To find the strain along [0001] under uniaxial stress that brings the density of Si7PbC8 (P3m1) to 4.650 g/cm³ within 0.004 g/cm³, a series of SevenNet-0 calculations was run in SevenNet. Calculations are, however, available only at -3, -2, -1 and 0 %, so the answer must be drawn from these settings alone.

Starting at 0 %, one obtains 4.569 g/cm³. -2 % is the setting taken next. The reasoning is straightforward: the value is at present too low, and stretching a crystal usually lowers its density. At -2 % the calculation gives 4.623 g/cm³.

On a linear estimate, the target should be met at approximately -3.0 %. The closest setting on offer is -3 %, and there the result is 4.649 g/cm³. As this is within the tolerance of the target, the search is complete, having required three runs in all.